The question addressed here is at which biaxial strain in the (0001) plane the band gap of WSe2 (P6_3/mmc) reaches 0.70 eV, within 0.01 eV, and it is answered by LDA calculations in Elk. Before these calculations were carried out, the crystal structures had been relaxed with a different method, PBE+D3(BJ). Calculations are available only at 0, +1.2, +2.4 and +3.6 %, so the answer can be given only in terms of these settings.

The search begins at 0 %, where the calculation yields 0.82 eV.

The opening run used a setting at the limit of the range, and its value turned out to be too high. This left only one side of the range open, so the search moved on to +2.4 %, where the value was 0.80 eV.

The change went the right way without going far enough, so a run further along, at +3.6 %, follows. It gives 0.70 eV.

With this value inside the tolerance, the search is complete, having taken three runs in total.